# Protocol: finding a chosen volume per atom within a set of crystals that contain selenium

The volume per atom is to be calculated with PBE in the unnamed plane-wave code, one crystal at a time, until one of 11 crystals that contain selenium is found with a value of 20.44 Å³, within 0.70 Å³.

The table gives the known mean atomic mass of all candidates.

\begin{tabular}{lr}
\hline
candidate & mean atomic mass (u) \\
\hline
CaZnGeSe3 (P-6) & 69.17 \\
Mn2Bi2Se2O3 (I4/mmm) & 81.53 \\
ZnHgTeSe (P3m1) & 118.14 \\
Nb2SeS (P-6m2) & 74.21 \\
Hg4Te3Se (P-43m) & 158.02 \\
KInSe2 (I-42d) & 77.97 \\
Cd2HgTe2Se (Imm2) & 126.60 \\
GaCuSeS (P-4) & 61.08 \\
Zn3Cd8HgSe10S2 (P1) & 89.58 \\
GaInSe2 (P4/mmm) & 85.62 \\
Ba3SrH6Se12N2 (P-6) & 61.72 \\
\hline
\end{tabular}

Among crystals that contain selenium, a higher mean atomic mass has mostly gone together with a larger volume per atom in earlier results. The search uses this as a guide. The first run is for GaInSe2 and gives 23.79 Å³. Because the last result exceeds the target, CaZnGeSe3 is taken next for its lower mean atomic mass of 69.17 u. Its result is 25.31 Å³. The rule of thumb fails for CaZnGeSe3, whose result moved away from the target. The mean atomic mass is not all that counts, and further candidates are tried. Since the value is too high, the next crystal should have a lower mean atomic mass. The choice is GaCuSeS, at 61.08 u, and it yields 20.84 Å³. With this the search is complete. This crystal meets the target of 20.44 Å³ within the tolerance.